The aim is to find, among 10 crystals that contain aluminium, a crystal whose formation energy is −0.55 eV/atom within 0.06 eV/atom. Each candidate is calculated in turn with WC in SIESTA 5.4.2. The table lists the mean nearest-neighbour distance for each candidate, taken from earlier calculations.

| candidate | structure | mean nearest-neighbour distance (Å) |
|---|---|---|
| Al3Hg | P-6m2 | 2.83 |
| ScAlGaInS6 | R3 | 2.45 |
| AlGaAu | half-Heusler | 2.63 |
| Y3AlN4 | R-3m | 2.33 |
| TaAlRhRu | P4mm | 2.62 |
| AlGaNi2 | Heusler | 2.49 |
| Al2TeS | P4/mmm | 2.78 |
| AlGaIn2O6 | P-6m2 | 1.97 |
| Al3GaOs2 | C2 | 2.58 |
| AlInSe3 | R-3 | 2.59 |

Earlier results for crystals that contain aluminium show that those with a larger mean nearest-neighbour distance mostly have a higher formation energy, and this guides the choice.

AlGaIn2O6 comes first. Its formation energy is −2.09 eV/atom. The value falls short, so the next candidate has a larger mean nearest-neighbour distance: AlGaNi2 (2.49 Å), giving −0.53 eV/atom. It is therefore the crystal that was sought, and no further candidates need checking.